# A search among crystals of space group P4mm for a given band gap

Which of 14 crystals of space group P4mm has a band gap of 5.765 eV, within 0.100 eV? To find out, we calculate the band gap of one candidate after another with PBE0 in VASP. The geometries were taken from an earlier relaxation with PBE.

For all candidates, the mean atomic mass is known in advance. The values are as follows.

| candidate | mean atomic mass (u) |
|---|---|
| Ba2ZrTiO6 | 51.0 |
| NaBiBr2F2 | 71.6 |
| CaTiO3 | 27.2 |
| WMoO6 | 47.0 |
| TiSnPb2O6 | 67.7 |
| Ba2HfTiO6 | 59.7 |
| HfTiPb2O6 | 73.7 |
| Sr2TiPbO6 | 52.6 |
| Rb3K3Ag2O2 | 62.1 |
| Ca2ZrHfO6 | 44.6 |
| NaBiI2F2 | 87.3 |
| NaBiCl2F2 | 56.8 |
| Mg2HfTiO6 | 37.1 |
| La2SbBrF2 | 86.2 |

The choice of candidates is guided by earlier results for crystals of space group P4mm, in which a higher mean atomic mass mostly came with a smaller band gap. We start with HfTiPb2O6, which gives 4.552 eV. Since the value is too low, the next candidate is Ba2HfTiO6, with a lower mean atomic mass of 59.7 u. Its result is 4.650 eV. This is too low, so a crystal with a lower mean atomic mass is next: Ca2ZrHfO6, whose mean atomic mass is 44.6 u. It gives 5.833 eV. It matches the target of 5.765 eV within the tolerance, and the search stops after three runs.